Selecting among films that contain rubidium by work function

Among 8 films that contain rubidium, the task is to find one with a work function of 3.324 eV, within 0.070 eV. The work function is calculated with PBEsol in Quantum ESPRESSO 7.5, one candidate at a time. From earlier calculations, the mean nearest-neighbour distance is already known for each candidate. The values are as follows.

```
candidate,crystal structure,film,mean nearest-neighbour distance (Å)
RbLi2Sn9(0001),–,"8 Å, Li at the surface",2.940
Rb5Sr2Bi3(100),I4/mmm,8.8 Å,3.557
RbSn3(0001),–,"8 Å, Rb at the surface",3.125
RbBa2Sn9(0001),–,"8 Å, Ba at the surface",3.152
Rb2Pd3Se4(010),Fddd,11.1 Å,2.643
RbMnTe2(100),I-4m2,6.5 Å,2.813
Rb2SbBr6(111),Fm-3m,6.1 Å,2.867
RbFe2As2(101),I4/mmm,7.2 Å,2.523
```

The selection is guided by a trend seen in earlier results for films that contain rubidium: a larger mean nearest-neighbour distance mostly comes with a smaller work function.

A first calculation for RbSn3(0001) gives a work function of 2.255 eV.

The result is below the target. We therefore move to a crystal with a smaller mean nearest-neighbour distance, namely RbMnTe2(100) (2.813 Å), which gives 3.835 eV.

A straight line through the last two results puts the target at a mean nearest-neighbour distance of about 2.914 Å. Of the candidates left, RbLi2Sn9(0001) comes nearest, at 2.940 Å, and it gives 3.362 eV.

That value is close enough to 3.324 eV, so this crystal is the one sought, found after three runs.